# Effect of biaxial strain in the (100) plane on the volume per atom of TbGa5Co (P4/mmm), with a target value in view

Question: what biaxial strain in the (100) plane gives TbGa5Co (P4/mmm) a volume per atom of 18.46 Å³, within 0.05 Å³? The runs below use PET-OMat-S as implemented in UPET 0.3.1. Available settings: 0, +1.2, +2.4 and +3.6 %. Calculations at other settings are not possible.

Run one, at 0 %: 17.52 Å³. So far the result is too low. Because stretching a crystal usually gives it more volume, the next run used +2.4 %. It gives 18.14 Å³.

A linear estimate from the two latest runs gives about +3.6 %. The closest setting I can use is +3.6 %. It gives 18.45 Å³. This result lies within the tolerance of the target, and I stop after three runs.